In4Se3S (single layer): setting the band gap by biaxial strain in its plane

The question is which biaxial strain in its plane brings the band gap of In4Se3S (single layer) to 1.06 eV, within 0.02 eV. Calculations with PBEsol in PySCF 2.15.1 answer it. The geometries are r2SCAN-relaxed. The available settings are 0, +0.8, +1.6 and +2.4 %. No others can be run.

The search starts at +0.8 %. The result is 1.35 eV. Too high. A probe at 0 % is needed to find the direction. It yields 1.49 eV. Fitting a straight line to the last two points puts the target at about +2.46 %. The run at +2.4 %, the nearest option, gives 1.07 eV. The value falls inside the tolerance. The search took three runs in all.